### Determination of the biaxial strain in the (001) plane at which BaS (rock salt) attains a specified static permittivity

The aim is a static permittivity of 15.49 (tolerance 0.06) for BaS (rock salt), to be reached by adjusting the biaxial strain in the (001) plane. All runs are carried out with VASP at the PBEsol level. Calculations are available only at the settings 0, +0.5, +1 and +1.5 %.

The first run, at 0 %, gives 14.36. The first run was made at an extreme of the available settings, and the value obtained was too low. Only the settings on one side therefore remain, and +0.5 % is taken next. It gives 14.66. A straight line through the last two runs reaches the target at about +1.88 %. The nearest available setting, +1.5 %, gives 15.48. The result agrees with the target, 15.49, to within the tolerance. The search is therefore stopped.

A complete record of the runs, arranged in the order of execution, is given in the table below.

\begin{tabular}{lr}
\hline
strain (\%) & static relative permittivity \\
\hline
0 & 14.36 \\
0.5 & 14.66 \\
1.5 & 15.48 \\
\hline
\end{tabular}